Target: a mean nearest-neighbour distance of 2.12 Å, within 0.04 Å, among 13 crystals of space group I-4. Each candidate is calculated with PET-OMAD-S in UPET, one after the other. The mean atomic mass of each candidate is already known and is listed below.

\begin{tabular}{lr}
\hline
candidate & mean atomic mass (u) \\
\hline
ZnCuAgSnS4 & 60 \\
AlPO4 & 20 \\
GaPO4 & 27 \\
ZnGa2Te4 & 102 \\
AlGaCdS4 & 48 \\
InPS4 & 46 \\
LiIn2AgS4 & 59 \\
Sc2CdSe4 & 74 \\
BPO4 & 18 \\
GaAgSnS4 & 61 \\
ZnIn2Te4 & 115 \\
SiGe5N8 & 36 \\
Si5SnN8 & 27 \\
\hline
\end{tabular}

Among crystals of space group I-4, a higher mean atomic mass mostly goes with a larger mean nearest-neighbour distance, according to earlier results. This guides the choice of candidates.

The first candidate is LiIn2AgS4, with a mean nearest-neighbour distance of 2.44 Å.

The result lies above the target. Next is SiGe5N8, whose mean atomic mass of 36 u is lower, and the calculation gives 1.81 Å.

The result lies below the target. Next is AlGaCdS4, whose mean atomic mass of 48 u is higher, and the calculation gives 2.30 Å.

Drawing a straight line through the last two results places the target near a mean atomic mass of 44 u. Next is InPS4 (46 u), which gives 2.13 Å.

That is within the tolerance, which ends the search with this crystal.